**Which of the films with (110) faces has the wanted electron affinity**

The question was which of these 12 films with (110) faces has an electron affinity of 2.29 eV, give or take 0.09 eV. I ran the candidates one by one with PBE in GPAW 26.7.0. I didn't relax the structures with the method used here. They had been relaxed with PBEsol beforehand.

The table lists the band gap of every candidate. These values come from earlier calculations.

| candidate | crystal structure | film | band gap (eV) |
|---|---|---|---|
| Si2N2O(110) | – | 9 Å, N at the surface | 3.7 |
| SiSn(110) | zinc blende | 10.6 Å, H-capped | 1.1 |
| MgCdS2(110) | P4/mmm | 10.6 Å | 0.5 |
| CaSO4(110) | F-43m | 6.0 Å | 5.1 |
| ZrTiO4(110) | Pmc2_1 | 10.7 Å | 3.1 |
| YNbO4(110) | C2/c | 9.5 Å | 3.4 |
| ZnTe(110) | zinc blende | 17.3 Å | 1.7 |
| KNaSe(110) | half-Heusler | 12.9 Å | 1.9 |
| BeSnP2(110) | I-42d | 5.7 Å | 0.2 |
| Pb3TeSe2(110) | I4/mmm | 9.3 Å | 0.5 |
| MgCdSe2(110) | I-42d | 4.2 Å | 2.7 |
| GaAs(110) | zinc blende | 22.0 Å | 0.8 |

Among films with (110) faces, a larger band gap mostly goes with a smaller electron affinity. That guides the choice here.

The first candidate was MgCdS2(110). Its electron affinity came out at 4.38 eV. The result was above the target. So I went to a larger band gap and chose Si2N2O(110) (3.7 eV). That gave 3.02 eV. That is too high, so I picked a crystal with a larger band gap: CaSO4(110), at 5.1 eV. It gave 2.27 eV. This one fits, so I stopped here.